**Which of the vanadium-doped crystals that contain nitrogen has the change in volume per atom we need**

Which of these 13 vanadium-doped crystals that contain nitrogen has a change in volume per atom of −1.526 %, to within 0.040 %? We work through them one at a time with PET-OMAD-S in UPET 0.3.1.

The table below lists the distance to the site's neighbours of each candidate, taken from earlier calculations.

\begin{tabular}{lrrr}
\hline
candidate & crystal structure & defect & mean distance to neighbours (Å) \\
\hline
Ti2CN & R-3m & V-doped, cell of 28 atoms & 2.103 \\
W2MoN3 & P-62c & V-doped, cell of 36 atoms & 2.153 \\
MgMoN2 & P6\_3/mmc & V-doped, cell of 32 atoms & 2.072 \\
YNbN2 & P6\_3/mmc & V-doped, cell of 32 atoms & 2.191 \\
Ta3CN2 & P-6m2 & V-doped, cell of 24 atoms & 2.164 \\
HfTiCN & I-4m2 & V-doped, cell of 32 atoms & 2.205 \\
Zr2HfCN2 & P3m1 & V-doped, cell of 24 atoms & 2.228 \\
WN & P6\_3mc & V-doped, cell of 32 atoms & 2.141 \\
TiTaCN & R3m & V-doped, cell of 52 atoms & 2.144 \\
NbMoN2 & P-6m2 & V-doped, cell of 36 atoms & 2.124 \\
ZrHfN2 & P4/mmm & V-doped, cell of 32 atoms & 2.251 \\
TiNb3N4 & Imm2 & V-doped, cell of 32 atoms & 2.151 \\
Ta2NbN3 & R32 & V-doped, cell of 24 atoms & 2.179 \\
\hline
\end{tabular}

Earlier results tell us that for vanadium-doped crystals that contain nitrogen, the change in volume per atom is mostly smaller when the distance to the site's neighbours is larger. That guides the choice here.

First up is V-doped Zr2HfCN2, with a result of −1.971 %. Too low. The next candidate is V-doped Ta2NbN3, with a smaller distance to the site's neighbours of 2.179 Å, and it gives −1.508 %. The result lies within the tolerance, so this crystal is the one we wanted.